Our question concerns AuPd2 (Immm): for which shear strain between [100] and [010] is its maximum zone-centre phonon frequency without LO shift equal to 195.00 cm⁻¹, within a tolerance of 0.60 cm⁻¹? We answer it by calculation, using the unnamed plane-wave code with PBEsol. It should be kept in mind that runs are possible at 0, +2.25, +4.5 and +6.75 % and at no other settings.

Our starting point is 0 %, which gives 182.73 cm⁻¹. With the first run at an end of the range and its result too low, the remaining candidates lie on one side. +4.5 % is run next and gives 188.58 cm⁻¹. We moved the right way, but not far enough. The next run is therefore at +6.75 %, further on, and gives 194.80 cm⁻¹. With this result the target is met within the tolerance. In total the search required three runs.